### A search among crystals that contain silicon for a given transverse speed of sound

The goal is a transverse speed of sound of 4.1 km/s, within 0.1 km/s, among 12 crystals that contain silicon. The candidates are calculated one by one with PET-MAD-S 1.6 in UPET. The mean atomic mass is already known for every candidate and is listed below.

```
candidate   structure  mean atomic mass (u)
Si7PbC8          P3m1                  31.2
HfWSiC            R3m                 100.6
Si2Ge2SnC          Cm                  55.4
TiSi2C3        P6_3mc                  23.3
Si6Ge2Sn3C         P3                  56.8
Ti2TaNbSi4       Pmm2                  60.2
ZrTiPt2Si4         Pm                  80.2
Zr2TiSi2       P4/mbm                  57.3
NbSi3Ge2C2       P3m1                  43.3
Ti2TaNbSi8         Cm                  49.5
Mg4SiGe        P4/mmm                  33.0
ZrHfTaSi           Pm                 119.7
```

For crystals that contain silicon, earlier results suggest that the mean atomic mass and the transverse speed of sound mostly move in opposite directions, so those with a higher mean atomic mass tend to have a lower transverse speed of sound. This guides the choice.

The first candidate is Si7PbC8, and its transverse speed of sound comes out as 5.6 km/s. The target lies below this value. The next crystal should have a higher mean atomic mass, and Ti2TaNbSi4, at 60.2 u, is chosen. Its result is 3.2 km/s. The linear estimate from the last two results is a mean atomic mass of about 49.3 u, so we take Ti2TaNbSi8, whose mean atomic mass of 49.5 u is nearest among those left. It gives 4.1 km/s. That meets the target: Ti2TaNbSi8 gives 4.1 km/s, after three runs in total.